Here we want to know what strain along [010] under uniaxial stress brings the minimum direct gap of Ba2ScTaO6 (Amm2) to 1.84 eV, within a tolerance of 0.01 eV. Each step is a calculation with PBE using VASP. In this tutorial, the only settings we can run are -0.5, 0, +0.5 and +1 %.

As a first run, we take 0 %. This gives 1.77 eV. This value is below the target, and one point alone does not show the direction to move. A second run at +1 % gives 1.84 eV. This result is close enough to the target of 1.84 eV, and the search stops here after two runs.